We looked for the biaxial strain in the (001) plane at which Pr2CuO4 (I4/mmm) has a mean nearest-neighbour distance of 2.2220 Å, to within 0.0020 Å, using PET-OMat-S in UPET. Runs were only possible at 0, +0.8, +1.6 and +2.4 %.

The search began at +1.6 %. The result was 2.2263 Å.

Because stretching a crystal usually moves its atoms apart and the last result was too high, the next setting followed directly: +0.8 %. Its run gave 2.2150 Å. Results for +0.8 % and +1.6 %, two neighbouring settings, enclosed the target of 2.2220 Å. Both lay outside the tolerance, so the search stopped without a match. Of the two, +1.6 % was closer with 2.2263 Å, and a linear estimate put the target at about +1.30 %.